For 16 crystals that contain tin, the bulk modulus is calculated with PET-OMAD-S in UPET, candidate by candidate, until one reaches 94.93 GPa within 3.00 GPa.

The table below collects the mean nearest-neighbour distance of all candidates, as obtained in earlier calculations.

| candidate | mean nearest-neighbour distance (Å) |
|---|---|
| SiGe4SnPb2 (I-4) | 2.5275 |
| Si4Ge3SnC2 (Imm2) | 2.0921 |
| CsSnI2Cl (P4/mmm) | 3.1455 |
| Li2CuSn (F-43m) | 2.6882 |
| Cu2ZnSnS4 (I-42m) | 2.2985 |
| GeSnSbCl (Amm2) | 2.9000 |
| Ba2Li2Cd3Sn3 (Cm) | 2.8981 |
| Cs2CdSnCl6 (P4/mmm) | 2.8422 |
| Si10SnC (C222) | 2.1966 |
| Si3Ge2Sn3 (R3m) | 2.5151 |
| ZnSnSbP (Cc) | 2.4659 |
| Sc6SnB2Sb (P4/mmm) | 2.4827 |
| W2GeSn3 (Cm) | 2.7662 |
| Sn2Pb2TeSe3 (P4/mmm) | 3.0572 |
| Sr6SnPbO2 (Fm-3m) | 2.7628 |
| Ge3Sn3N8 (C2) | 1.8880 |

The choice of candidate follows a trend from earlier results for crystals that contain tin: where the mean nearest-neighbour distance is larger, the bulk modulus is mostly lower.

First calculated is Si3Ge2Sn3. Its bulk modulus comes out as 58.92 GPa.

Since the value is below the target, a crystal with a smaller mean nearest-neighbour distance is chosen next. This is Si4Ge3SnC2, at 2.0921 Å, and it gives 103.26 GPa.

The linear estimate from the last two results is a mean nearest-neighbour distance of about 2.1716 Å. The closest remaining candidate is Si10SnC, with 2.1966 Å. It gives 94.09 GPa.

The result is close enough to the target, and the search stops at this crystal.